Which of 14 films that contain chlorine has an electron affinity of 4.9 eV, to within 0.1 eV? To answer this, the electron affinity is calculated for one candidate at a time, with PBE in GPAW 26.7.0. Each candidate's band gap, known from earlier work of this kind, is given in the table that follows.

| candidate | crystal structure | film | band gap (eV) |
|---|---|---|---|
| InAuAsCl(100) | Pmn2_1 | 8.1 Å | 0.61 |
| GaCuAsCl(010) | Cc | 7.9 Å | 1.16 |
| Cs2KScCl6(110) | Fm-3m | 11.7 Å | 3.70 |
| NaHClF(11-20) | R3m | 10.2 Å | 4.80 |
| Na4MgTe2Cl2(100) | I4/mmm | 11.8 Å | 1.43 |
| LiCl(001) | rock salt | 15.4 Å | 5.87 |
| CsTlBrCl(110) | P4mm | 3.4 Å | 3.20 |
| RbKCl2(110) | – | 9 Å, Rb at the surface | 4.28 |
| NaCuCl2(11-20) | P3m1 | 4.1 Å | 1.70 |
| Sr2ClF3(11-20) | R3m | 4.2 Å | 5.07 |
| Na2MnCl4(010) | Pbam | 18.1 Å | 2.07 |
| NaAgBrCl(11-20) | R3m | 6.2 Å | 2.54 |
| CsKPtBr3Cl3(11-20) | R3m | 15.0 Å | 1.65 |
| RbNaICl(110) | P4mm | 6.5 Å | 4.06 |

Since earlier results for films that contain chlorine show the electron affinity mostly to be smaller when the band gap is larger, the candidates are chosen with this in mind.

1. Starting with GaCuAsCl(010), we obtain an electron affinity of 3.7 eV.
2. Since the value falls short of the target, the next candidate should have a smaller band gap. This is InAuAsCl(100), at 0.61 eV, which yields 4.9 eV.

This is the crystal that was sought, so the search stops after two runs.